### Screening crystals that contain indium for a target minimum direct gap

Which of the 13 crystals that contain indium reaches a minimum direct gap of 6.3 eV, within 0.2 eV? To answer this, PBE0 calculations in VASP are run for one candidate at a time. Relaxation of the crystal structures had been done beforehand with PBEsol. Already known for all candidates, the mean atomic mass is listed below.

| candidate | structure | mean atomic mass (u) |
|---|---|---|
| Ga3InN4 | P-4m2 | 47.50 |
| GaInCu2S4 | I-4 | 54.98 |
| ScAl2InSe6 | R3 | 68.76 |
| Sc2AlInN4 | P3m1 | 35.97 |
| Ba3In2O5F2 | I4/mmm | 63.30 |
| GaIn3O6 | R3 | 51.02 |
| ScAl2InO6 | R3 | 30.97 |
| InF3 | ReO3 type | 42.95 |
| ScAl2InO6 | P-3m1 | 30.97 |
| AlIn2As3 | I-4m2 | 80.23 |
| AlGaIn2N4 | I-4 | 47.80 |
| InP | wurtzite | 72.90 |
| AlIn2AsP2 | Cm | 65.58 |

Earlier results for crystals that contain indium show that those with a higher mean atomic mass mostly have a smaller minimum direct gap, and this guides the choice.

Starting with AlIn2AsP2, the calculation gives 2.5 eV. This is too low, so a crystal with a lower mean atomic mass is next: ScAl2InO6 (R3), with 30.97 u. It gives 6.3 eV. Here the search stops, since this crystal meets the target within the tolerance.